The question is at which biaxial strain in the (0001) plane the in-plane stress of AlCuO2 (R-3m) reaches 5.6 GPa, within 0.7 GPa. Calculations with PBE in VASP provide the answer. Only the settings -2.4, -1.2, +1.2 and +2.4 % can be examined, as the runs are restricted to these values.

The search begins at −2.4 %, where the value is −8.9 GPa. Because more stretching needs more tensile stress, a result that is too low points to the side of the range where −1.2 % lies, and the run at that setting gave −4.2 GPa. A linear estimate based on the two most recent runs places the target near +1.3 %, so the next calculation is made at +1.2 %, the closest available setting. It yields 3.8 GPa. Since the change was in the right direction but too small, a run at +2.4 % follows, which gives 7.1 GPa. Although the target of 5.6 GPa lies between the values obtained at the neighbouring settings +1.2 % and +2.4 %, neither value is within the tolerance, so the search found no setting. The nearest result, 7.1 GPa, belongs to +2.4 %, and interpolating along a straight line gives about +1.9 % as the point where the target would be reached.

The runs described above are listed in the following table in the order in which they were carried out.

```
strain (%),in-plane stress (GPa)
-2.4,-8.9
-1.2,-4.2
1.2,3.8
2.4,7.1
```